Calculations with PET-OMat-S in UPET are used to find which of 12 crystals that contain silicon has a Young's modulus of 273.8 GPa to within 9.0 GPa, treating one candidate at a time. The table below lists the volume per atom of each candidate, as obtained in earlier calculations.

| candidate | structure | volume per atom (Å³) |
|---|---|---|
| SiSn | wurtzite | 28.00 |
| SiGe | zinc blende | 21.95 |
| Na9Si4 | P6_3/mmc | 24.33 |
| Ti3PtSi3Ge | Pm | 16.17 |
| TiVSi4 | Amm2 | 13.73 |
| VWSi2Ge2 | Amm2 | 14.25 |
| Ni2Pt2SiGe | P4mm | 13.41 |
| HfMn3Fe3Si6 | P2 | 12.54 |
| Si5Ge5C2 | P3m1 | 18.36 |
| PdPt3Si3Ge | Pm | 15.65 |
| Si14GeSn | P-4m2 | 21.38 |
| TaMnSi4 | C2/m | 13.26 |

For crystals that contain silicon, the Young's modulus is mostly lower where the volume per atom is larger, according to earlier results. This relation informs the selection. The first crystal taken up is Ti3PtSi3Ge, and its Young's modulus is found to be 131.9 GPa. The result lies below the target. Moving to a smaller volume per atom, the next candidate is HfMn3Fe3Si6 (12.54 Å³), which gives 272.4 GPa. This lies within the tolerance, and the crystal is accordingly the one being looked for.